Setting the density of MoP (WC type) by pressure

This search uses PET-OMAD-S in UPET to find out at which pressure the density of MoP (WC type) comes to 7.624 g/cm³, within 0.010 g/cm³. The available settings are limited to 0, 2, 4, 6 and 8 GPa.

The first run, at 0 GPa, gives 7.489 g/cm³. So far the result is too low, and pressure raises the density. That points to 2 GPa, and the run there gives 7.558 g/cm³. A straight line through the last two runs reaches the target at about 3.9 GPa. The nearest available setting is 4 GPa, which gives 7.626 g/cm³. This is close enough to 7.624 g/cm³, and the search ends.

Below is a summary of all runs, in the same order in which they were carried out.

| pressure (GPa) | density (g/cm³) |
|---|---|
| 0 | 7.489 |
| 2 | 7.558 |
| 4 | 7.626 |